Crystals of three elements selected by band gap

Among 10 crystals of three elements, one with a band gap of 1.47 eV within 0.06 eV is sought. Candidates are calculated one after another using PBE in GPAW. All structures had been relaxed with PBEsol prior to the calculations reported here. The table below lists the candidates together with their known mean atomic mass.

\begin{tabular}{lrr}
\hline
candidate & structure & mean atomic mass (u) \\
\hline
TiSi3O8 & P-4 & 21.68 \\
Bi2TeSe & R-3m & 156.13 \\
CrIn6O12 & R-3 & 49.10 \\
GeSnO4 & P2\_1/c & 42.56 \\
Al4Sb3As & P-43m & 68.52 \\
Hf3Sb2S3 & P-62m & 109.40 \\
Co3NiSi8 & Cmmm & 38.35 \\
Al3AsP2 & Imm2 & 36.30 \\
BaSnO2 & P2\_1/c & 72.01 \\
Zn2CdP2 & P-42m & 61.02 \\
\hline
\end{tabular}

Earlier results for crystals of three elements show that those with a higher mean atomic mass mostly have a smaller band gap. This trend guides the choice of candidates.

1. For the first candidate, CrIn6O12, the calculation gives 0.92 eV.
2. The value lies below the target. The search therefore moves to Co3NiSi8, with a lower mean atomic mass of 38.35 u, and obtains 0.00 eV.
3. Against the expected trend, Co3NiSi8 gives a result further from the target. The mean atomic mass is evidently not the only factor, and the search goes on. Since the result is too low, TiSi3O8 is chosen next for its lower mean atomic mass (21.68 u). Its calculation yields 4.47 eV.
4. The last two results, taken on a straight line, point to a mean atomic mass of about 32.87 u. The closest remaining crystal, Al3AsP2 with 36.30 u, gives 1.46 eV.

This crystal is therefore the one sought, and the search ends.